### Share of Ag replaced by Ni required for a target lattice parameter a in Al3Ag2 (P-3m1)

This search looks for the share of Ag replaced by Ni that gives Al3Ag2 (P-3m1) a lattice parameter a of 3.994 Å, with a tolerance of 0.020 Å. All runs use PBEsol in the unnamed code. Runs are available only at 0, 25, 50, 75 and 100 %.

A first calculation at 50 % yields 4.176 Å.

The value is above the target. To find the direction, a second run is made at 100 %, giving 3.997 Å.

At 100 %, the value 3.997 Å lies within the tolerance, and the search ends after two runs.